# A screen of crystals that contain oxygen for a chosen band gap

We search 11 crystals that contain oxygen for one with a band gap of 2.98 eV to within 0.20 eV, running HSE06@PBE calculations in GPAW 26.7.0 one candidate at a time. We took structures that had already been relaxed with PBE+D3(BJ). The table below gives the known mean atomic mass of each candidate.

```json
[
  {"candidate": "Sn3PbO4", "structure": "P4mm", "mean atomic mass (u)": 78.42},
  {"candidate": "KBH8O7", "structure": "P-1", "mean atomic mass (u)": 10.00},
  {"candidate": "BPO4", "structure": "I222", "mean atomic mass (u)": 17.63},
  {"candidate": "GeO2", "structure": "I4/m", "mean atomic mass (u)": 34.88},
  {"candidate": "ZnSnO3", "structure": "C2/m", "mean atomic mass (u)": 46.42},
  {"candidate": "ZnSn3O4", "structure": "I4mm", "mean atomic mass (u)": 60.69},
  {"candidate": "TeO2", "structure": "Pmc2_1", "mean atomic mass (u)": 53.20},
  {"candidate": "LiS2ClO2", "structure": "Imm2", "mean atomic mass (u)": 23.08},
  {"candidate": "HgO", "structure": "P3_121", "mean atomic mass (u)": 108.29},
  {"candidate": "Nb2O5", "structure": "Pbam", "mean atomic mass (u)": 37.97},
  {"candidate": "NaBH8O7", "structure": "P-1", "mean atomic mass (u)": 9.05}
]
```

Earlier results for crystals that contain oxygen show that those with a higher mean atomic mass mostly have a smaller band gap. We use this to guide the choice.

We start with TeO2, whose band gap comes out as 4.40 eV. We need to come down, so we try a higher mean atomic mass: Sn3PbO4 at 78.42 u, which gives 0.69 eV. Drawing a straight line through the two latest results suggests a mean atomic mass of about 62.85 u. The closest remaining candidate is ZnSn3O4 (60.69 u), which gives 1.89 eV. This search ends without a hit. The guiding rule, together with the three runs made, suggests a mean atomic mass somewhere from 53.20 u to 60.69 u, yet every candidate left to try sits outside that range. The nearest value came from ZnSn3O4, at 1.89 eV.